# Exercise: the pressure that gives TiSi3C4 (P3m1) a chosen lattice parameter a

The lattice parameter a of TiSi3C4 (P3m1) is to reach 3.1205 Å, within 0.0010 Å, by a suitable choice of pressure. Calculations with PBEsol in ABINIT find it. We may compute the crystal at 0, 1.5, 3 and 4.5 GPa and at no other setting.

A first run at 3 GPa yields 3.1053 Å. The value is too low. We know that pressure usually shortens the lattice parameters, so 0 GPa is the setting to try, and it yields 3.1200 Å. The result meets the target 3.1205 Å within the tolerance, so no further run is needed.